### Target minimum direct gap in films that contain antimony: candidate search

The question is which of 14 films that contain antimony reaches a minimum direct gap of 1.03 eV within 0.07 eV. Calculations with r2SCAN in VASP 6.6.1 address one candidate at a time. For each candidate, the mean nearest-neighbour distance is already available from earlier calculations. Values are listed below.

```
candidate	crystal structure	film	mean nearest-neighbour distance (Å)
GaInSb2(11-20)	R3m	8.9 Å	2.6973
MgSb2O6(100)	P4_2/mnm	9.5 Å	1.9589
AlGa2Sb3(100)	Imm2	8.7 Å	2.6488
AlGa2Sb2As(100)	Imm2	4.3 Å	2.5120
LaZnSbO(100)	P4/nmm	4.2 Å	2.4187
Al3SbPN(010)	Cm	7.3 Å	2.0676
Al2GaSb3(010)	Imm2	19.6 Å	2.6617
GaInSbP(11-20)	P3m1	4.2 Å	2.4307
In3Sb2As(100)	I-4m2	6.8 Å	2.7447
Al4SbAs3(010)	Cm	8.2 Å	2.4593
PbSbAsO6(11-20)	P312	7.8 Å	1.8889
Al2SbAs(11-20)	R3m	8.4 Å	2.4938
Al2Ga3Sb5(100)	Imm2	6.5 Å	2.6557
In3SbP2(010)	Imm2	19.3 Å	2.5942
```

Earlier results for films that contain antimony show that those with a larger mean nearest-neighbour distance mostly have a smaller minimum direct gap. This guides the choice of candidates.

Starting with In3Sb2As(100), the calculation gives 0.81 eV.

That is too low. Next comes a crystal with a smaller mean nearest-neighbour distance: Al2Ga3Sb5(100), at 2.6557 Å. It gives 0.48 eV.

The value for Al2Ga3Sb5(100) departs from the target, against expectation from mean nearest-neighbour distance. Other factors matter. The search continues. To bring the value up, GaInSbP(11-20) with a smaller mean nearest-neighbour distance (2.4307 Å) is calculated next: 1.72 eV.

The last two results, joined by a straight line, place the target near a mean nearest-neighbour distance of 2.5559 Å. In3SbP2(010), with 2.5942 Å, is closest of those left. Result: 0.64 eV.

From a straight line through the last two points, the target corresponds to a mean nearest-neighbour distance of about 2.5352 Å. AlGa2Sb2As(100), at 2.5120 Å, comes nearest among those left and yields 1.07 eV.

This crystal matches the target of 1.03 eV. The search ends after five runs.